Of 14 crystals of space group Amm2, one is sought whose mean nearest-neighbour distance comes to 2.05 Å, within 0.03 Å. Each candidate is calculated in turn with MACE-MPA-0 in MACE.

The mean atomic mass of each candidate is already known:

| candidate | mean atomic mass (u) |
|---|---|
| NiPt5SiGe3 | 128.01 |
| YNiC2 | 42.91 |
| ScNb2AlPb4O12 | 63.93 |
| CuRuBC | 46.86 |
| CaGeSnPb5O2 | 129.94 |
| Zr2HfSiO8 | 43.08 |
| MgCd3O4 | 53.19 |
| GdY3Cu2O8 | 48.50 |
| WMo5C6 | 61.30 |
| La2AuPdSi4 | 86.69 |
| Al2CoNi4Si3 | 43.19 |
| BaSrZr2O6 | 50.34 |
| ZrNbW2N2 | 96.64 |
| BaSrCu2O4 | 52.00 |

Earlier results for crystals of space group Amm2 show that those with a higher mean atomic mass mostly have a larger mean nearest-neighbour distance. This guides the choice among the candidates.

First comes CaGeSnPb5O2. Its mean nearest-neighbour distance is 2.55 Å. The result is too high. A crystal with a lower mean atomic mass follows, ScNb2AlPb4O12 at 63.93 u, and gives 2.05 Å. This is the crystal that was looked for, and the search stops here.